Goal: the biaxial strain in the (0001) plane at which the volume per atom of AlGaO3 (R3) reaches 9.642 Å³, within 0.020 Å³. Calculations with PBEsol in Quantum ESPRESSO 7.5 answer this. Calculations can be run at 0, +1, +2 and +3 % and at no other settings.

The first run, at +3 %, gives 10.047 Å³. So far the result is too high, and stretching a crystal usually gives it more volume. The search therefore moves to +2 %, giving 9.913 Å³. A linear estimate from the last two runs puts the target near 0.0 %. We run at 0 %, the closest available setting, and get 9.631 Å³. That lies within tolerance of the target of 9.642 Å³. The search ends after three runs.